Question: which of 8 crystals of the CdI2 type has a band gap of 6.3 eV, within 0.1 eV? The band gap is calculated with PBEsol+D3(BJ) in GPAW, one candidate at a time. The calculations used structures previously relaxed with r2SCAN+D3(BJ). The following table gives the mean atomic mass, known beforehand, for every candidate.

| candidate | mean atomic mass (u) |
|---|---|
| SiTe2 | 94 |
| SiSe2 | 62 |
| SnTe2 | 125 |
| SnO2 | 50 |
| SiS2 | 31 |
| SnSe2 | 92 |
| SiO2 | 20 |
| SnS2 | 61 |

The selection uses a trend seen in earlier results for crystals of the CdI2 type: a higher mean atomic mass mostly comes with a smaller band gap.

The first candidate is SiTe2. Its band gap comes out as 0.0 eV. The result is too low. SiO2, with a lower mean atomic mass of 20 u, follows and gives 6.2 eV. This meets the target within the tolerance, and the search among the crystals ends here.